Finding the right biaxial strain in the (001) plane for a chosen density in Sc3Al2N5 (Immm)

At which biaxial strain in the (001) plane does the density of Sc3Al2N5 (Immm) reach 4.19 g/cm³, to within 0.01 g/cm³? Calculations with PET-OMat-S in UPET 0.3.1 can answer that. Here the choice is restricted: a run can be set up at -1, -0.5, 0, +0.5 and +1 %, but nowhere else.

At 0 %, the starting point, the result is 4.12 g/cm³. The result so far is too low, and physics points the way: stretching a crystal usually lowers its density. Moving accordingly to -0.5 % gives 4.15 g/cm³.

Drawing a straight line through the last two results points to roughly -1.17 %. The closest setting on offer, -1 %, yields 4.18 g/cm³. Close enough: the search is complete.